At which biaxial strain in the (0001) plane does the mean nearest-neighbour distance of HfTiCrN3 (P3m1) reach 2.143 Å, within 0.002 Å? We answer this with PBE calculations in VASP 6.6.1. Runs are restricted to -2, -1, 0, +1 and +2 %, and no other settings can be requested.

The search begins at 0 %, with a result of 2.135 Å.

The value so far is too low. Since stretching a crystal usually moves its atoms apart, the next setting is +1 %, which gives 2.143 Å. This matches the target of 2.143 Å within tolerance. The search stops after two runs.